Matching a target Young's modulus within crystals of space group I4mm

Among 13 crystals of space group I4mm, we look for a Young's modulus of 352.26 GPa, within 20.00 GPa, by computing one candidate at a time with PBEsol in VASP 6.6.1.

Earlier calculations provide the volume per atom of each candidate, listed in the following table.

```
candidate,volume per atom (Å³)
TiWGe,15.19
ZrHfN2O,17.28
ZrHf2CN2,11.79
SrMg2AlIn,26.21
Ti2NbC2N,10.13
Sc3Al3InN7,10.33
Zr2NbCN2,11.64
AlFeMo,12.86
BaSr3Sb2O,31.08
HfTi2N2O,10.19
CaLaAlO4,11.94
K4Mg4Sb3As,30.17
Cs3RbI2Br2,41.04
```

The choice of candidates follows a trend seen in earlier results for crystals of space group I4mm. In these, a larger volume per atom usually comes with a lower Young's modulus.

The search begins with BaSr3Sb2O, which yields 63.84 GPa. This is too low, so we turn to a crystal with a smaller volume per atom: TiWGe, with a volume per atom of 15.19 Å³, gives 264.44 GPa. A smaller volume per atom should raise the result, so we calculate Ti2NbC2N, with 10.13 Å³, and find 506.32 GPa. A straight line through the last two results puts the target at a volume per atom of about 13.35 Å³. Of the remaining candidates, AlFeMo comes closest (12.86 Å³) and gives 290.94 GPa. A linear estimate from the last two results places the target near a volume per atom of 12.08 Å³. The nearest remaining candidate, CaLaAlO4 with 11.94 Å³, yields 232.29 GPa. CaLaAlO4 departs from the expected trend and moves the value away from the target. Other factors than the volume per atom play a role, and the search continues. To bring the value up, we move to Sc3Al3InN7, which has a smaller volume per atom (10.33 Å³). Its result is 368.91 GPa. With this result inside the tolerance, the search identifies this crystal and concludes after six runs.